### Finding the biaxial strain in the (001) plane that sets the mean nearest-neighbour distance of AlCu3 (Pmmn)

This search looks for the biaxial strain in the (001) plane at which the mean nearest-neighbour distance of AlCu3 (Pmmn) comes to 2.5360 Å, within 0.0040 Å. Each run uses r2SCAN in VASP. Only the values -3, -2, -1 and 0 % can be sampled in the calculations.

At 0 %, the first run gives 2.5612 Å. The value so far is too high. We know that stretching a crystal usually moves its atoms apart. The next run therefore used -2 %. It gave 2.5107 Å.

From a straight line through the last two points, the target lies at about -1.0 %. The run at -1 % gives 2.5368 Å. This value is close enough to the target. The search is complete after three runs.